## Finding the biaxial strain in its plane at which ZrHfS4 (single layer) has the required film height

PBE calculations in CP2K 2026.2 are used to find at which biaxial strain in its plane the film height of ZrHfS4 (single layer) equals 2.82 Å, within 0.01 Å. The accessible settings are limited to 0, +1.5, +3 and +6 %, and no intermediate values can be run.

The first run, at 0 %, gives 2.93 Å. With the first run at the end of the available range and its result too high, all remaining candidates lie on one side. +3 % is tried next and gives 2.82 Å. This meets the target of 2.82 Å within the tolerance, and no further runs are needed after two runs.